**Finding the biaxial strain in the (001) plane at which SrLi2Nb2O7 (I4/mmm) has the desired strain normal to the plane**

To find the biaxial strain in the (001) plane at which SrLi2Nb2O7 (I4/mmm) has a strain normal to the plane of 2.828 % (within 0.300 %), I ran PET-OMat-S calculations in UPET. Runs are restricted to the following settings: -2, -1, +1 and +2 %.

A first calculation at −1 % returns 1.365 %. So far the value is too low. The next setting follows from the fact that a crystal that is stretched in a plane usually gets thinner across it, which points to −2 %. Its result is 2.667 %. This is close enough to 2.828 %, and the search ends after two runs.